Target: a volume per atom of 17.738 Å³ for Zr2Ni (I4/mcm), within 0.040 Å³. The setting varied is pressure, and each run uses PET-MAD-S 1.6 in UPET 0.3.1. Only the following settings can be calculated: 0, 1.5, 3 and 4.5 GPa.

The first run, at 0 GPa, gives 18.543 Å³. The value so far is too high. Since pressure lowers the volume per atom, the next setting is 1.5 GPa, which gives 18.262 Å³. Drawing a straight line through the last two results gives about 4.3 GPa, so the next run is at 4.5 GPa, the nearest setting. It gives 17.755 Å³. That meets the target of 17.738 Å³ within the tolerance, and the search stops after three runs.

For reference, the runs are tabulated here in the sequence in which they were made.

```
pressure (GPa),volume per atom (Å³)
0,18.543
1.5,18.262
4.5,17.755
```